# Crystals of space group P2: screening by band gap

11 crystals of space group P2. Looking for a band gap of 3.55 eV (within 0.10 eV). One calculation per candidate, WC in GPAW 26.7.0. Structures were relaxed beforehand with a different method, PBE. Each candidate's mean atomic mass is already available. Here it is.

```
candidate	mean atomic mass (u)
Y2TaNbO8	48
SiGeSnO6	35
Ti2TaSi4Ge2	59
HfSiGeO6	42
HfTiSi2Ge2	71
YTaNbAlO8	43
HfVMoSi6	55
HfSiGeSe6	84
HfSiSnO6	47
TaVMoSi6	55
HfSiGeS6	52
```

We pick using a trend seen before in crystals of space group P2. Those with a higher mean atomic mass mostly have a smaller band gap. The trend is not assumed beyond crystals of space group P2. Run 1 is HfSiGeO6. Its band gap comes out at 4.43 eV. Too high. Next comes Y2TaNbO8, whose mean atomic mass is higher at 48 u. Its result is 3.52 eV. This is the crystal we were looking for. The search ends.